Using LDA in VASP, we calculate the maximum zone-centre phonon frequency without LO shift of 9 crystals that contain strontium one by one until one reaches 199 cm⁻¹, within 20 cm⁻¹. The table below lists the mean nearest-neighbour distance of each candidate, taken from earlier calculations.

```
candidate         structure  mean nearest-neighbour distance (Å)
BaSrTi2O6             Fm-3m                               2.1165
SrCaSn2O6              Imm2                               2.1085
SrTe              rock salt                               3.2698
Sr2ZrPbO6            P4/mmm                               2.2247
CsSrF3     cubic perovskite                               2.5223
Sr2NCl                 R-3m                               2.6887
SrHfO3     cubic perovskite                               2.2005
Sr3SbN                Pm-3m                               2.7533
SrClF          half-Heusler                               2.7498
```

Earlier data on crystals that contain strontium show a tendency that helps here. Those with a larger mean nearest-neighbour distance mostly have a lower maximum zone-centre phonon frequency without LO shift, and the next candidate is chosen accordingly.

The first candidate is Sr2ZrPbO6, with a maximum zone-centre phonon frequency without LO shift of 806 cm⁻¹. Since the result lies above the target, we turn to a crystal with a larger mean nearest-neighbour distance. This is SrTe, at 3.2698 Å, and it gives 125 cm⁻¹. That is too low, so the next candidate has a smaller mean nearest-neighbour distance: Sr3SbN, with 2.7533 Å. It gives 252 cm⁻¹. No crystal was found. Taken together, the computed values and the search rule indicate that the wanted mean nearest-neighbour distance lies between 2.7533 Å and 3.2698 Å. None of the candidates not yet computed falls there. Of the crystals computed, Sr3SbN came closest, with 252 cm⁻¹.